## Finding the biaxial strain in the (110) plane at which C (diamond) reaches a chosen minimum direct gap

Using Quantum ESPRESSO with PBE, several runs were made to find the biaxial strain in the (110) plane at which C (diamond) has a minimum direct gap of 4.79 eV, allowing a difference of 0.04 eV. Calculations can only be carried out at the following settings: 0, +1, +2 and +3 %.

The first run, at 0 %, gives 5.58 eV. Since the first result was too high and it came from the setting at the very end of the range, the search had to move in the only direction left. This led to +1 %, which gave 5.31 eV. A linear estimate from the last two runs gives about +2.9 %. The next run is therefore made at +3 %, the nearest available setting, and gives 4.80 eV. With this value inside the tolerance, the search is finished.